Locating a prescribed shear modulus among crystals of four elements

We seek, among 10 crystals of four elements, one whose shear modulus is 10.9 GPa within 2.0 GPa, calculating the shear modulus of one candidate at a time with PET-OMAD-S in UPET.

Mean nearest-neighbour distance of the candidates, from earlier calculations:

| candidate | mean nearest-neighbour distance (Å) |
|---|---|
| ScHfGa2Mo2 (Amm2) | 2.70 |
| Al2InSbP2 (I-4m2) | 2.47 |
| Ga2In4Sb5N (P3m1) | 2.56 |
| Zr3Hf2TiN6 (P3m1) | 2.22 |
| YMg2PC (P4mm) | 2.30 |
| CsPbBr2Cl (P4/mmm) | 3.11 |
| Cd3Sn3B2C2 (P-6m2) | 2.30 |
| YAlGaN3 (Cm) | 1.97 |
| YSc3Pt4Sb4 (P-43m) | 2.74 |
| K2InAgBr6 (Fm-3m) | 2.91 |

In earlier results for crystals of four elements, the shear modulus is mostly lower where the mean nearest-neighbour distance is larger. This is used to select among the candidates. The first candidate is Zr3Hf2TiN6. Its shear modulus: 141.3 GPa. The result exceeds the target. Next: CsPbBr2Cl, whose mean nearest-neighbour distance is larger (3.11 Å). Result: 7.7 GPa. Since the last result is too low, the next candidate has a smaller mean nearest-neighbour distance: K2InAgBr6, at 2.91 Å, giving 9.6 GPa. This meets the target of 10.9 GPa, so the search ends with this crystal.